# The Young's modulus of crystals that contain silicon: a screening study

LDA calculations in VASP 6.6.1, done one candidate at a time, are used to find which of 13 crystals that contain silicon has a Young's modulus within 8.00 GPa of 221.01 GPa. For each candidate, the volume per atom is available from earlier calculations:

| candidate | volume per atom (Å³) |
|---|---|
| TaSi2C3 (I-4m2) | 11.44 |
| HfSiC2 (P3m1) | 12.73 |
| NiIrSi4 (P4/mmm) | 13.98 |
| Si4GeSn5 (Imm2) | 26.54 |
| Si3As4 (P-43m) | 20.83 |
| HfSiO4 (I-4m2) | 11.00 |
| Ti3NiSi8 (Pm-3m) | 15.85 |
| NiRuSi2 (P2_1) | 11.79 |
| Co3NiSi2 (P2_1/m) | 10.11 |
| MnCo2Si (Heusler) | 10.47 |
| SiSnC2 (P-4m2) | 12.68 |
| Mg2SiGeO6 (R3) | 9.05 |
| ZnSiN2 (P3m1) | 10.21 |

For crystals that contain silicon, earlier results suggest that the Young's modulus is mostly lower where the volume per atom is larger. We use this as a guide. We start with Si4GeSn5, which gives 96.83 GPa. This is too low, so we move to a crystal with a smaller volume per atom: Si3As4, with 20.83 Å³. It gives 106.63 GPa. Since the result is below the target, the next candidate should have a smaller volume per atom. We choose NiIrSi4 (13.98 Å³), which gives 149.49 GPa. The result lies below the target, so we pick ZnSiN2, whose volume per atom of 10.21 Å³ is smaller. Its result is 257.89 GPa. From a straight line through the two most recent results, the target corresponds to a volume per atom of about 11.49 Å³. The closest remaining crystal is TaSi2C3 (11.44 Å³), with a result of 221.17 GPa. This crystal therefore meets the target of 221.01 GPa, and the search is complete.